To find the biaxial strain in the (100) plane at which CrAs (Pnma) has a volume per atom of 15.73 Å³ (within 0.03 Å³), calculations were run with PBE using the unnamed plane-wave code. Calculations exist at -2.4, -1.6, -0.8 and 0 %. Settings in between were not run.

A first run is made at 0 %. It gives 15.93 Å³. So far the value is too high. It is known that stretching a crystal usually gives it more volume. This points to -1.6 % as the next setting, and the run there gives 15.55 Å³. A linear estimate from the last two runs gives about -0.84 %. The next run is therefore at -0.8 %, the nearest available setting, and the result is 15.72 Å³. This meets the target of 15.73 Å³ within the tolerance. The search took three runs in total.